### Search for a target formation energy among crystals that contain nitrogen

I go through 12 crystals that contain nitrogen one by one, calculating the formation energy with PBE+D3(BJ) in VASP 6.6.1, until one is within 0.050 eV/atom of 0.228 eV/atom.

Earlier calculations give the following volume per atom for the candidates:

```
candidate   structure  volume per atom (Å³)
GaH4NF4        I4/mcm                 9.077
Mg2ZnSi3N6         Cm                10.664
InB5PN5            Cm                12.508
KAlNCl            R3m                25.628
Li4C2N3F3       P-62m                 9.883
AlB6N7           Fmm2                 9.422
B2SbN3          P-6m2                12.005
In2B3PN4          R3m                10.164
InB5PN5          Amm2                10.967
Mg2BiSbN4       I-4m2                12.338
ZnSe3N           C2/m                19.486
AlAgNCl           R3m                19.370
```

Among crystals that contain nitrogen, a larger volume per atom has mostly gone with a higher formation energy in earlier results, so I let the volume per atom guide my choice. I start with InB5PN5 (Cm): -0.829 eV/atom. The result is too low. Next is AlAgNCl, with a volume per atom of 19.370 Å³, which is larger. It gives 0.180 eV/atom. It matches 0.228 eV/atom within the tolerance, so this is the crystal I wanted.